### Identifying a crystal with the required minimum direct gap among crystals of space group Cm

Among 9 crystals of space group Cm, which one has a minimum direct gap of 1.2 eV, to within 0.1 eV? Candidates are calculated one after the other with revTPSS in VASP 6.6.1. All calculations were performed on structures that had been relaxed beforehand with PBEsol. For all candidates, the mean atomic mass is available in advance. The values are as follows.

```
candidate   mean atomic mass (u)
Al2AsN                      35.7
YSc2Al3N6                   28.7
Ca5CdO6                     34.1
RbGeI2Br                    98.4
Cd2TeSe                    107.8
Ga4SbAs2P3                  64.3
Ge5Te2Se2S                  80.8
MgZnO2                      30.4
Sc3GaIn2N6                  43.2
```

Previous calculations on crystals of space group Cm show a tendency for the minimum direct gap to be smaller when the mean atomic mass is higher. This tendency informs the choice of the next candidate.

The first calculation is carried out for Ge5Te2Se2S and yields a minimum direct gap of 0.3 eV.

Since the result falls short of the target, the next candidate should have a lower mean atomic mass. Sc3GaIn2N6, at 43.2 u, is selected and yields 1.6 eV.

Being above the target, this result points to a crystal with a higher mean atomic mass. Ga4SbAs2P3, whose mean atomic mass is 64.3 u, gives 0.6 eV.

No candidate remains to be evaluated within the expected interval. The results obtained and the selection rule place the mean atomic mass of the wanted crystal between 43.2 u and 64.3 u, and no untried candidate lies there. The nearest value found was 1.6 eV, for Sc3GaIn2N6.